We want to find which of 8 crystals of space group Cmmm that contain tin has a volume per atom of 14.69 Å³, within 0.60 Å³. We calculate the volume per atom for one candidate at a time with PBE+U in VASP.

We already know the mean atomic mass of all candidates, as the following table shows.

| candidate | mean atomic mass (u) |
|---|---|
| EuInCoSn3 | 113.6 |
| Ba5VSn4O15 | 58.1 |
| Si3SnO8 | 27.6 |
| GdCr6Sn6 | 90.9 |
| Li8Eu7Sn10 | 92.3 |
| EuCoSn3 | 113.4 |
| FePtSn2O6 | 58.4 |
| Gd2Co2Ni7Sn | 80.2 |

For crystals of space group Cmmm that contain tin, earlier results link a higher mean atomic mass to a larger volume per atom in most cases, and this guides the choice.

We start with EuInCoSn3, whose volume per atom comes out at 26.46 Å³. With the result above the target, we turn to a lower mean atomic mass. The candidate FePtSn2O6 has a mean atomic mass of 58.4 u and gives 12.68 Å³. The value falls short of the target. We therefore try Gd2Co2Ni7Sn, which has a higher mean atomic mass of 80.2 u, and obtain 14.65 Å³. This matches 14.69 Å³ within the tolerance, so the search ends here after three runs.